We searched for the biaxial strain in the (001) plane at which the mean nearest-neighbour distance of Co3NiSi8 (Cmmm) equals 2.258 Å to within 0.002 Å. All runs used r2SCAN as implemented in VASP. The accessible settings are restricted to -2.4, -1.6, -0.8 and 0 %.

We started at 0 % and obtained 2.294 Å.

So far the result is too high. It is known that stretching a crystal usually moves its atoms apart. The search therefore moves to −0.8 %. There the value is 2.284 Å.

Drawing a straight line through the last two results gives about −2.88 % for the target. The closest setting available, −2.4 %, gave 2.259 Å.

This meets the tolerance. In total, the search required three runs.